### Which shear strain between [110] and [001] yields the wanted band gap in MgO (rock salt)

The goal is the shear strain between [110] and [001] at which MgO (rock salt) has a band gap of 4.45 eV, to within 0.01 eV. Each run uses PBEsol in Quantum ESPRESSO 7.5. The available settings are 0, +1.5, +3 and +4.5 %. No others can be computed.

The first setting tried is 0 %. It yields 4.63 eV. The value from the first run is too high. That run used an extreme setting, so every remaining setting lies on one side. We try +3 % next and get 4.51 eV. A linear estimate from the last two points gives about +4.5 %. We run the closest available setting, +4.5 %, and get 4.45 eV. Close enough to the target of 4.45 eV. The search ends after three runs.